Which of 11 crystals that contain bromine has a band gap of 1.0 eV, within 0.1 eV? We calculate the band gap for one candidate at a time, with LDA in FLEUR MaX-R8.1. All structures had first been relaxed with a separate method, rev-vdW-DF2. For guidance we use the mean atomic mass, which is known for all candidates:

```
candidate,structure,mean atomic mass (u)
InBr,Cmcm,97
FeBr2,CdI2 type,72
CoNiBr4,C2/m,73
PdBrCl,Cc,74
Sb4BrN,P3m1,97
NbSbBr,P-6m2,98
SnPbBr4,C2/m,108
PbBr2,Cmce,122
CrBr2,P-1,71
ZrHfBr4Cl2,C2/m,83
PbBr2,CdI2 type,122
```

Earlier results show a rule for crystals that contain bromine: if the mean atomic mass is higher, the band gap is mostly larger too. The choice follows this rule.

1. First comes CrBr2: 0.2 eV.
2. This lies below the target. A crystal with a higher mean atomic mass comes next, namely ZrHfBr4Cl2 (83 u), and the result is 0.0 eV.
3. ZrHfBr4Cl2 does not follow the rule of thumb, since its result is further from the target. So mean atomic mass is only a rough guide, and the search continues. Since the value is too low, the next candidate has a higher mean atomic mass: SnPbBr4 with 108 u, giving 1.9 eV.
4. Since the value is too high, the next candidate has a lower mean atomic mass: InBr with 97 u, giving 1.0 eV.

That is close enough to the target of 1.0 eV, so this crystal is the answer.